At which biaxial strain in the (11-20) plane does the density of BP (wurtzite) come to 2.90 g/cm³, within 0.01 g/cm³? We answer this with r2SCAN calculations in the unnamed plane-wave code. Calculations are only available at the following settings: 0, +0.75, +1.5 and +2.25 %.

We start at 0 %, which gives 2.97 g/cm³. So far the result is too high. We know that stretching a crystal usually lowers its density, and that points the search toward +1.5 %. The run with +1.5 % gave 2.89 g/cm³. This is close enough to the target of 2.90 g/cm³, and the search ends after two runs. For reference, interpolation between the runs gives about +1.313 % for exactly 2.90 g/cm³.